**Finding a crystal of a chosen Debye temperature among crystals that contain copper**

Which of 13 crystals that contain copper has a Debye temperature of 217 K, within 8 K? Candidates are calculated one after another with SevenNet-l3i5, run in SevenNet 0.13.0. The candidates, with their known mean atomic mass:

| candidate | structure | mean atomic mass (u) |
|---|---|---|
| NaCuAs | P6_3/mmc | 53.82 |
| CoCuSn8 | C222 | 107.22 |
| CdCu2SnTe4 | Ama2 | 108.58 |
| ScInCu2O4 | P-3m1 | 43.86 |
| Al2Cu3S6 | R3 | 39.72 |
| Lu4Zn2CuIr | R-3m | 135.80 |
| YCu | CsCl type | 76.23 |
| HfCu2HgS4 | I-42m | 79.30 |
| Al2Cu2Rh | R3m | 56.79 |
| LiZnCu2 | P4/mmm | 49.85 |
| CoNiCuGe2 | Pm | 65.29 |
| InCu2N | R-3m | 63.98 |
| Co2NiCu | P2/m | 60.03 |

Earlier results for crystals that contain copper show that those with a higher mean atomic mass mostly have a lower Debye temperature. This was used to guide the choice. The first candidate is CdCu2SnTe4, with a Debye temperature of 166 K. Since the last value falls short of the target, a candidate with a lower mean atomic mass is chosen. HfCu2HgS4 (79.30 u) gives 186 K. To bring the result up, CoNiCuGe2 is calculated next, with a lower mean atomic mass of 65.29 u. It gives 348 K. From a straight line through the two latest results, a mean atomic mass of about 76.62 u is expected to meet the target. YCu, with 76.23 u, is nearest among the remaining ones. Result: 242 K. Result of the search: no match. The mean atomic mass of the wanted crystal is bounded by the results so far and by the search rule to the range from 76.23 u to 79.30 u. The untried candidates include no crystal in this range. The closest value, 242 K, was obtained for YCu.